We look for the biaxial strain in its plane at which the band gap of Sc2TeSe2 (single layer) reaches 0.485 eV, within 0.020 eV, using PBE in VASP. Only the settings -1.5, -0.75, 0, +0.75 and +1.5 % are available for runs.

First, at 0 %: 0.561 eV. The value is above the target. With only one point, the direction is unclear, so we try +1.5 % and get 0.725 eV. From a straight line through the two latest results, the target should lie near -0.70 %. The closest setting, -0.75 %, gives 0.476 eV. That is close enough to the target of 0.485 eV, and the search stops here.

For reference, all runs appear in the following table in order of execution.

```
strain (%)  band gap (eV)
0                   0.561
1.5                 0.725
-0.75               0.476
```